### Dependence of the mean nearest-neighbour distance of TiSe2 (single layer) on biaxial strain in its plane

Calculations with PBE in VASP are used to find the biaxial strain in its plane at which TiSe2 (single layer) has a mean nearest-neighbour distance of 2.5721 Å, within 0.0010 Å. No settings other than -2, -1, 0, +1 and +2 % can be used for runs.

A first run is made at -2 % and gives 2.5523 Å. The value obtained so far is too low. Since stretching a crystal usually moves its atoms apart, 0 % was run next, and 2.5648 Å was obtained. A linear estimate from the last two runs places the target at about +1.2 %. The run is made at +1 %, the nearest available setting, and gives 2.5715 Å. The result is close enough to 2.5721 Å, so the search is ended. In total, three runs were made.

The runs are summarized in the following table in order of execution.

| strain (%) | mean nearest-neighbour distance (Å) |
|---|---|
| -2 | 2.5523 |
| 0 | 2.5648 |
| 1 | 2.5715 |